The aim was to find the pressure that brings the minimum direct gap of Sc2AlGaO6 (Cm) to 3.74 eV, within 0.02 eV. The calculations used PBE in SIESTA 5.4.2. Calculations are available only at 0, 2.5, 5 and 7.5 GPa.

The starting point was 0 GPa, which gave 3.57 eV.

The search began at an extreme setting. That run gave a value below the target. All remaining candidates therefore lie on one side. The next run, at 2.5 GPa, gives 3.75 eV.

This lies within the tolerance of the target value. No further runs are needed.

Interpolating between the runs, exactly 3.74 eV would be reached at about 2.36 GPa.